### Determination of the biaxial strain in the (11-20) plane that sets the mean nearest-neighbour distance of Zn2TeSe (P3m1)

For Zn2TeSe (P3m1), the biaxial strain in the (11-20) plane is varied until the mean nearest-neighbour distance equals 2.5466 Å within 0.0010 Å. Each run uses PET-OMat-S in UPET. The available settings are restricted to -0.75, 0, +0.75 and +1.5 %.

The first run, at 0 %, gives 2.5393 Å. So far the result is too low. It is known that stretching a crystal usually moves its atoms apart. The next setting is therefore +0.75 %, and it yields 2.5473 Å. This is within the tolerance of the target, and the search stops after two runs.